We want to know at which pressure the mean nearest-neighbour distance of YAl2Si2 (P-3m1) comes to 2.597 Å, allowing 0.004 Å either way. PBE calculations in Quantum ESPRESSO will tell us. In this exercise, calculations are limited to 0, 2, 4, 6 and 8 GPa.

Our first run is at 6 GPa. The result is 2.545 Å. At this point the result is too low, and pressure usually brings the atoms closer together. The search therefore continues with 2 GPa, which yields 2.580 Å. A linear estimate based on the last two runs points to about 0.1 GPa. We take the nearest available setting, 0 GPa, which gives 2.600 Å. The run at 0 GPa gives 2.600 Å and so meets the target. We needed three runs to get here.